The question was which of 11 crystals with the half-Heusler structure would reach a volume per atom of 19.454 Å³, to within 0.400 Å³. To answer it, the volume per atom was calculated for one candidate after another with PBE, using CP2K 2026.2. The following table lists the candidates with their mean atomic mass, which did not need to be calculated.

```
candidate,mean atomic mass (u)
KAgO,54.3
CdHF,44.1
PbClF,87.2
MnIrSb,123.0
TiNiGe,59.7
LuPtBi,193.0
RuMoSi,75.0
MnClF,36.5
InAgO,79.6
CuAgO,62.5
AlGaAu,97.9
```

Earlier results for crystals with the half-Heusler structure showed that those with a higher mean atomic mass mostly had a larger volume per atom, and this was used to guide the choice of candidates.

I started with InAgO, which gave 17.416 Å³.

This was too low, so a crystal with a higher mean atomic mass was chosen next: AlGaAu, whose mean atomic mass was 97.9 u. It gave 18.889 Å³.

To bring the value up, a candidate with a higher mean atomic mass was needed. The choice was MnIrSb, at 123.0 u, and its result was 19.409 Å³.

This identified the crystal that had been sought, so no more candidates were checked.